Calculations with PET-OMat-S+D3(BJ) in UPET are run on one candidate at a time to find which of 14 cadmium vacancies has a defect formation energy of 2.515 eV, within 0.100 eV.

The outward shift of the neighbours of each candidate, from earlier calculations, is listed below.

```
candidate,crystal structure,defect,mean outward shift of neighbours (Å)
MgCd4Te4S,Cm,"Cd vacancy (site 1 of 4), cell of 29 atoms",-0.37
MgZn2CdO4,Pm,"Cd vacancy, cell of 31 atoms",0.07
Cd6SeS5,Cm,"Cd vacancy (site 3 of 6), cell of 23 atoms",-0.15
Cd6Se5S,Cm,"Cd vacancy (site 5 of 6), cell of 23 atoms",-0.15
Cd4TeSeS2,R3m,"Cd vacancy (next to 1 S and 3 Se), cell of 31 atoms",-0.26
MgZnCdO3,P3m1,"Cd vacancy (site 1 of 2), cell of 35 atoms",0.10
MnCdS2,R3m,"Cd vacancy, cell of 27 atoms",-0.18
Zn2Cd2SeS3,P3m1,"Cd vacancy (site 2 of 2), cell of 31 atoms",-0.15
Cd6TeSe2S3,Cm,"Cd vacancy (site 6 of 6), cell of 35 atoms",-0.21
CdGeAs2,I-42d,"Cd vacancy, cell of 31 atoms",-0.39
Cd5Se2S3,R3m,"Cd vacancy (site 1 of 5), cell of 29 atoms",-0.19
CdPbI4,R-3m,"Cd vacancy, cell of 23 atoms",0.00
Ga2CdSe4,I-4,"Cd vacancy, +3% biaxial strain in the (001) plane, cell of 34 atoms",-0.30
Cd3Te2Se,P3m1,"Cd vacancy (next to 1 Se and 3 Te), cell of 23 atoms",-0.26
```

The choice is guided by earlier results for cadmium vacancies: where the outward shift of the neighbours is larger, the defect formation energy is mostly higher too.

Candidate one is the Cd vacancy in MgZn2CdO4: 4.672 eV.

That is too high. The next candidate has a smaller outward shift of the neighbours: the Cd vacancy in Ga2CdSe4 (-0.30 Å), which gives 2.880 eV.

Above target. Next is the Cd vacancy in MgCd4Te4S, whose outward shift of the neighbours is smaller, at -0.37 Å. It returns 2.561 eV.

The Cd vacancy in MgCd4Te4S meets the target with 2.561 eV, after three runs.